# Searching over biaxial strain in the (0001) plane for a target density in Al4C3 (R-3m)

I looked for the biaxial strain in the (0001) plane at which Al4C3 (R-3m) has a density of 2.964 g/cm³, allowing 0.020 g/cm³ either way, and used SCAN in VASP for every run. Runs can be done at -1.5, 0, +1.5 and +3 % and at no other setting.

At 0 %, the first run gave 3.004 g/cm³.

The value so far is too high. Since stretching a crystal usually lowers its density, I moved to +1.5 %, which gave 2.928 g/cm³.

No setting met the tolerance. The target of 2.964 g/cm³ lies between the results for 0 % and +1.5 %, which are neighbouring settings, but neither result is close enough. The closer of the two is +1.5 %, at 2.928 g/cm³. A straight line between the two results reaches the target at about +0.8 %.